# Finding the pressure that gives CsSrF3 (cubic perovskite) a target band gap

The question addressed here is what pressure gives CsSrF3 (cubic perovskite) a band gap of 7.17 eV, to within 0.01 eV. Each step is a calculation with r2SCAN, carried out in the unnamed code. The available settings are limited to -2, -1, 0, 0.3, 0.7, 1.5, 3, 5, 7.5 and 10 GPa.

Starting at 0.7 GPa, the value obtained is 7.23 eV.
Too high so far. To establish the direction, a second point is taken at -1 GPa, which yields 7.07 eV.
Drawing a straight line through the last two results puts the target near 0.06 GPa. At 0 GPa, the nearest setting available, the value is 7.17 eV.
This meets the target within the tolerance, and the search finished after three runs.

All of the runs described above are given in the following table, in the order in which they were made.

\begin{tabular}{lr}
\hline
pressure (GPa) & band gap (eV) \\
\hline
0.7 & 7.23 \\
-1 & 7.07 \\
0 & 7.17 \\
\hline
\end{tabular}